Finding a crystal with a given density among crystals of space group R-3m

The task is to find which of 13 crystals of space group R-3m has a density of 16.0 g/cm³, within 0.4 g/cm³. For this, the density of one candidate after another is calculated with PBE, using GPAW 26.7.0.

For all candidates, the mean atomic mass is known in advance. It is given in the table below.

| candidate | mean atomic mass (u) |
|---|---|
| GaCuF4 | 34.88 |
| BaSi2 | 64.50 |
| Zn4GaHgOs2 | 114.04 |
| In2AsP | 83.88 |
| Cs2ZrCu3F12 | 43.09 |
| Ge2SeS | 64.07 |
| Na2BrCl | 40.33 |
| NaPF4 | 21.66 |
| Li2Ga4PtRh | 73.85 |
| GaInAs2 | 83.60 |
| TaNb | 136.93 |
| AgIr | 150.05 |
| NiRuGe4 | 75.05 |

Among crystals of space group R-3m, a higher mean atomic mass has mostly been found together with a higher density in earlier results. The search is guided by this rule.

1. A value of 7.5 g/cm³ is obtained for NiRuGe4, the first candidate.
2. This result is too low, so a crystal with a higher mean atomic mass is chosen next: AgIr, whose mean atomic mass is 150.05 u. It gives 15.8 g/cm³.

With 15.8 g/cm³, the result for AgIr lies within the tolerance, so the search is finished.